### Which of the crystals of four elements has the wanted minimum direct gap

Which of 12 crystals of four elements has a minimum direct gap of 2.502 eV, within 0.200 eV? We calculate the minimum direct gap for one candidate at a time with GLLB-SC in GPAW 26.7.0. The geometries come from an earlier relaxation with PBE. The mean atomic mass of every candidate is known in advance. It is listed below.

```
candidate     structure  mean atomic mass (u)
BaSrMg4Sb4        P-3m1                  80.9
InAgSeS      I2_12_12_1                  83.4
Li2TaPO6           P4/m                  32.2
YBe2N2Cl          P-6m2                  28.4
Ca2Mg4Bi3Sb          Cm                  92.6
Al2Ga2AsP3         Amm2                  45.2
Cd2PbSe2S         P-3m1                 103.7
K2AlAgCl6         Fm-3m                  42.6
GeSnSb4Se8           P1                  93.6
Zn2GeSnN4            Pc                  47.3
Ba2MgB6O12          R-3                  26.5
Sr2ZrTiO6          I4/m                  41.0
```

Earlier results for crystals of four elements link the two properties: a higher mean atomic mass usually means a smaller minimum direct gap. We use this to choose.

1. GeSnSb4Se8 is tried first. Its minimum direct gap is 0.339 eV.
2. Since the value is too low, the next candidate has a lower mean atomic mass. That is BaSrMg4Sb4, with 80.9 u. Its result is 2.525 eV.

So this crystal is the one. The search took two runs.